We are looking among 13 crystals of three elements for one with an effective hole mass of 0.515 mₑ, to within 0.050 mₑ. Each candidate is calculated separately with r2SCAN in VASP 6.6.1. The following table collects the band gap of the candidates from earlier calculations.

```
candidate         band gap (eV)
Al4BP5 (Cm)                 1.5
Pb5Te4S (I4/mmm)            0.7
MgCd3Te4 (P-43m)            1.6
HfTi3O8 (I-42m)             2.9
K4CdP2 (R-3m)               1.2
AlGa5Sb6 (C222)             0.6
Sr3PbO4 (Pm-3m)             1.9
Na3BrCl2 (P-6m2)            4.7
MgPbP2 (I-42d)              0.8
ZnCd4Te5 (R3m)              1.1
Si3GeO8 (Pmmm)              4.9
LaLuS3 (Pnma)               2.7
GaAlAs2 (Pmn2_1)            1.7
```

Earlier results tell us that for crystals of three elements, the effective hole mass is mostly larger when the band gap is larger. That guides the choice here. We begin with MgCd3Te4 and obtain 0.276 mₑ. To bring the value up we choose a larger band gap: Sr3PbO4 has 1.9 eV and gives 0.187 mₑ. The value for Sr3PbO4 moved the wrong way, which shows that the band gap is not the whole story. We keep going. Since we fell short, we look for a larger band gap. HfTi3O8, at 2.9 eV, gives 1.480 mₑ. Drawing a straight line through the last two points, we expect the target near a band gap of 2.2 eV. So we take LaLuS3 (2.7 eV) and get 0.527 mₑ. This is close enough to the target of 0.515 mₑ, and the search ends with this crystal after four runs.